Here we search 10 crystals that contain gallium for a Young's modulus of 40 GPa. The tolerance is 3 GPa. We calculate one candidate after the other with PBE+D3 in SIESTA.

Here is the mean nearest-neighbour distance of each candidate, as found in earlier calculations.

\begin{tabular}{lrr}
\hline
candidate & structure & mean nearest-neighbour distance (Å) \\
\hline
Ga2CdTe4 & I-4 & 2.695 \\
GaInS2 & R3m & 2.468 \\
GaSb & zinc blende & 2.686 \\
Ga2AsP & P-4m2 & 2.418 \\
Ga3SbP2 & I-4m2 & 2.454 \\
Ga4As3P & P-43m & 2.436 \\
Ga2CdS4 & I-4 & 2.352 \\
Ga2CdSe4 & I-4 & 2.489 \\
AlGaSbAs & P3m1 & 2.545 \\
GaInSe2 & R3m & 2.595 \\
\hline
\end{tabular}

Earlier results for crystals that contain gallium link the two properties the opposite way: a larger mean nearest-neighbour distance mostly comes with a lower Young's modulus. This holds for crystals that contain gallium, and we use it to guide the choice. We start with Ga4As3P. The result is 111 GPa. Too high. The next candidate should have a larger mean nearest-neighbour distance. We choose Ga2CdTe4, whose mean nearest-neighbour distance is 2.695 Å, and get 40 GPa. It meets the target within the tolerance. We have found our crystal.